# Determination of the shear strain between [1-100] and [11-20] at which ZnCdTe2 (R3m) attains a specified minimum direct gap

For ZnCdTe2 (R3m), the shear strain between [1-100] and [11-20] is to be found at which the minimum direct gap equals 1.51 eV within 0.01 eV. Runs are made with HSE06@PBE in GPAW 26.7.0. All crystal structures had first been relaxed with PBEsol before the values were calculated. Calculations are available only at the settings 0, +1.12, +2.25 and +3.38 %.

A first calculation is made at +3.38 %, with the result 1.44 eV.

The first run was made at an extreme of the available settings, and the value obtained was too low. Only the settings on one side therefore remain, and +1.12 % is taken next. It gives 1.51 eV. The tolerance is met, and no further runs are needed. In all, two runs were made.